Tuning of Ti2SiGe (Pmmm) toward a target mean nearest-neighbour distance by means of the pressure

For Ti2SiGe (Pmmm), the pressure is sought at which a mean nearest-neighbour distance of 2.613 Å is obtained, with a tolerance of 0.002 Å. All runs were carried out with optB88-vdW in VASP 6.6.1. The settings accessible to the calculations are restricted to 0, 5, 10 and 15 GPa.

The initial run is performed at 0 GPa and gives 2.626 Å. Because pressure usually brings the atoms closer together, and the current value is too high, the search was moved to 5 GPa. There, 2.614 Å was obtained. The result therefore agrees with the target of 2.613 Å within the tolerance, so no further runs were made. In total, two runs were required.